## Finding the strain along [1-100] under uniaxial stress that gives Cd2TeSe (P3m1) a chosen volume per atom

The task is to find the strain along [1-100] under uniaxial stress at which Cd2TeSe (P3m1) has a volume per atom of 31.516 Å³, within 0.020 Å³. The calculations are carried out with AM05 in VASP 6.6.1. Calculations are possible at -3, -2, -1 and 0 %, but not at any setting in between.

The first calculation is made at 0 % and gives 31.623 Å³. At this stage the value is too high. We know that stretching a crystal usually gives it more volume, so we move to -2 % and obtain 31.407 Å³. A linear estimate from the last two runs puts the target at about -1.0 %. The nearest setting we can use is -1 %, giving 31.516 Å³. This is within the tolerance, so the search stops here.